Which share of Hf replaced by Sn gives ZrHf3O8 (I-42m) the required density

PBE calculations in GPAW locate the share of Hf replaced by Sn that gives ZrHf3O8 (I-42m) a density of 6.7 g/cm³, within 0.1 g/cm³. We can run calculations only at 0, 33.3, 66.7 and 100 %.

The first run, at 0 %, gives 9.2 g/cm³.

The search opens at the extreme end of the range, and the result there is too high. That leaves settings on one side only. We run 66.7 % next and obtain 7.5 g/cm³.

From the last two runs, a linear estimate gives about 98 %. The closest setting is 100 %, and it gives 6.8 g/cm³.

This lies within the tolerance around the target of 6.7 g/cm³, so the search stops after three runs.